We calculate the mean nearest-neighbour distance of 11 crystals of space group P4/nmm that contain oxygen one after the other with WC in SIESTA, until a value lies within 0.04 Å of 2.76 Å. The mean atomic mass of each candidate is already known and listed below.

```
candidate  mean atomic mass (u)
LaFeAsO                   71.42
RbNaO                     41.49
LaCuSO                    62.63
LaIO                      93.94
LaClO                     63.45
PtSO                      81.05
SnSO                      55.59
ZrSO                      46.43
NbPO5                     29.12
TaPO5                     41.70
SrAgOF                    57.62
```

The search draws on a trend seen earlier for crystals of space group P4/nmm that contain oxygen: a higher mean atomic mass mostly comes with a larger mean nearest-neighbour distance.

For SnSO, the first candidate, the mean nearest-neighbour distance comes out at 2.41 Å. Too low. Next is LaFeAsO, whose mean atomic mass is higher at 71.42 u. Result: 2.34 Å. The result for LaFeAsO moved away from the target, against the rule of thumb, so the mean atomic mass is not all that counts. The search continues. Since the value is below the target, the next candidate has a higher mean atomic mass: LaIO at 93.94 u, giving 2.74 Å. This crystal fits the requirement within the tolerance, which completes the search after three runs.